We ask at which biaxial strain in the (0001) plane the volume per atom of ScVC2 (R-3m) reaches 10.505 Å³, within 0.020 Å³, and answer with PET-MAD-S 1.6 calculations in UPET. We restrict the search to -0.75, 0, +0.75 and +1.5 %, since these are the only settings at which a run is possible.

The first run, at +0.75 %, gives 10.612 Å³. The value so far is too high. Since stretching a crystal usually gives it more volume, we move to −0.75 %, which gives 10.371 Å³. If we draw a straight line through the last two results, it hits the target near +0.08 %. At 0 %, the nearest setting, we obtain 10.491 Å³. This result meets the target within the tolerance, and the search ends.